## Locating the pressure at which K2Se (antifluorite) attains a given band gap

This section reports on a search for the pressure at which K2Se (antifluorite) attains a band gap of 2.136 eV, with a tolerance of 0.020 eV. All runs use PBEsol in CP2K 2026.2. It should be noted that results can be obtained only at 0, 1, 2 and 4 GPa.

The initial run was made at 0 GPa and produced 2.032 eV. The starting setting was the most extreme one available. Its value fell short of the target. Settings on the far side do not exist, so the search moved the other way. With 2 GPa, the value is 2.224 eV. A linear estimate from the last two results places the target at about 1.1 GPa. The run was made at 1 GPa, the closest setting available, and yielded 2.137 eV. The tolerance is met, and the search is accordingly closed.